## Setting the share of Al replaced by In for a target transverse speed of sound in Al6SbAs3P2 (Cm)

Which share of Al replaced by In brings the transverse speed of sound of Al6SbAs3P2 (Cm) to 2.465 km/s, give or take 0.050 km/s? Runs with PBE in the unnamed plane-wave code settle it. The available runs cover 16.7, 66.7, 83.3 and 100 % and nothing in between.

The search opens at 100 %, where the result is 2.199 km/s.

The search began at one boundary of the settings, where the value proved too low. Moving to the only side left, it tries 66.7 % and finds 2.498 km/s. That meets the target: at 66.7 %, the value is 2.498 km/s, after two runs in all.